Finding a crystal with a given substitution energy among point defects in crystals that contain molybdenum

Which of 12 point defects in crystals that contain molybdenum has a substitution energy of 6.3 eV, within 0.2 eV? We calculated the substitution energy one candidate at a time with r2SCAN in VASP 6.6.1.

Earlier calculations provide the change in volume per atom for the candidates, as summarised in the table.

```
candidate,crystal structure,defect,change in volume (%)
MoN,P6_3/mmc,"Pb-doped, cell of 32 atoms",3.6
TiTaAl12Mo2,I4/mmm,"Si-doped, cell of 32 atoms",-0.2
Mo,bcc,"V-doped, cell of 32 atoms",-0.5
Al5Mo,P6_322,"Cd-doped, cell of 36 atoms",1.3
WMo2,CdI2 type,"Zr-doped, cell of 27 atoms",1.1
TiMoN2,P3m1,"V-doped, cell of 32 atoms",-0.7
Nb2MoCN2,P-6m2,"In-doped, cell of 24 atoms",2.1
Ti2NbMoN4,P-3m1,"Sb-doped, cell of 32 atoms",2.5
Re3MoTe4S4,R3m,"Cl-doped, cell of 24 atoms",-0.1
Ni2MoSi3,R3m,"As-doped, cell of 24 atoms",1.3
ZrMo2,cubic Laves,"Sc-doped, cell of 24 atoms",-0.1
GaMo3,Pm-3n,"Al-doped, cell of 32 atoms",0.0
```

For point defects in crystals that contain molybdenum, earlier results show a higher substitution energy mostly where the change in volume per atom is larger, so this trend guides the search. Starting with Cl-doped Re3MoTe4S4, we obtain 1.4 eV. This is too low, so we turned to a crystal with a larger change in volume per atom: Sb-doped Ti2NbMoN4, whose change in volume per atom is 2.5 %, gives 5.0 eV. A linear estimate from the last two results points to a change in volume per atom of about 3.4 %. Among those left, Pb-doped MoN (3.6 %) is closest, with a result of 6.4 eV. This is within the tolerance, so the crystal sought has been found after three runs.